This section looks for a crystal among 10 crystals that contain strontium whose mean nearest-neighbour distance is 2.16 Å, within 0.03 Å. Candidates are calculated one after another with PET-MAD-S 1.6 in UPET 0.3.1. Known values of mean atomic mass for all candidates are listed here.

| candidate | mean atomic mass (u) |
|---|---|
| SrGeF6 (Fm-3m) | 34.3 |
| SrGa2 (P6/mmm) | 75.7 |
| Sr4H3F5 (P-43m) | 37.4 |
| SrSnO3 (I4/mcm) | 50.9 |
| SrHfB2C2 (P-3m1) | 52.0 |
| NaSrSb (P-62m) | 77.5 |
| SrCaTi2O6 (Cmcm) | 31.9 |
| SrCuSb (P6_3/mmc) | 91.0 |
| SrHfO3 (cubic perovskite) | 62.8 |
| Sr2MgWO6 (P4/mbm) | 47.9 |

Within crystals that contain strontium, earlier results point to a larger mean nearest-neighbour distance for those with a higher mean atomic mass, in most cases. This serves as a guide in the search. First in line is SrGa2, with a mean nearest-neighbour distance of 2.80 Å. Too high. The search turns to SrSnO3, whose mean atomic mass of 50.9 u is lower, and finds 2.16 Å. The search ends here, since this crystal meets the target of 2.16 Å.